### Crystals of three elements with a desired electronic permittivity

r2SCAN calculations in the unnamed code, one candidate at a time, are used to find which of 12 crystals of three elements reaches an electronic permittivity of 4.756 within 0.200. From earlier calculations, the candidates have the following band gaps:

```
candidate         structure  band gap (eV)
BaSnO3     cubic perovskite          1.565
ZrHf3O8                Amm2          4.989
Li9SbAs2               Immm          1.366
B4AsP3                  R3m          1.242
MgZnS2                  R3m          3.012
Al3InAs4              P-43m          1.873
ZnSiAs2               I-42d          1.429
HfSn3O8               I-42m          2.512
YNbO4                I4_1/a          4.362
AlAgS2             P6_3/mmc          2.116
SiGeO4               I4_1md          4.017
LiAlO2                  R3m          2.796
```

Earlier results for crystals of three elements show that a larger band gap mostly goes with a lower electronic permittivity, which guides the choice.

For YNbO4, the first candidate, the electronic permittivity is 4.421. To raise the result, the next candidate has a smaller band gap: SiGeO4 at 4.017 eV, yielding 3.599. SiGeO4 departs from the expected trend, moving away from the target. Factors beyond the band gap matter, and the search continues. To raise the result, the next candidate has a smaller band gap: MgZnS2 at 3.012 eV, yielding 4.542. The linear estimate is a band gap of about 2.784 eV. LiAlO2, whose band gap is 2.796 eV, comes nearest and gives 2.865. The result of LiAlO2 moved away from the target, against the rule of thumb, so the band gap is not all that counts. The search continues. Since the value lies below the target, we turn to Al3InAs4, whose band gap is smaller at 1.873 eV. It gives 8.995. Linear estimation suggests a band gap of about 2.511 eV. Among those left, HfSn3O8 (2.512 eV) is closest, with a result of 4.671. This is the crystal sought, found after six runs.